On the biaxial strain in the (100) plane required for a given mean nearest-neighbour distance of Cd3Te2Se (C222)

Calculations with r2SCAN, performed in VASP, are used to determine the biaxial strain in the (100) plane at which Cd3Te2Se (C222) attains a mean nearest-neighbour distance of 2.79 Å, to within 0.01 Å. The set of settings at which calculations were possible is limited to -4.5, -3, -1.5 and 0 %.

A first run is made at −3 %, giving 2.75 Å.

At this stage the result is too low. It is known that stretching a crystal usually moves its atoms apart, and the search therefore moves to 0 %. This setting gives 2.79 Å. Since this agrees with the target of 2.79 Å to within the tolerance, the search concludes after two runs.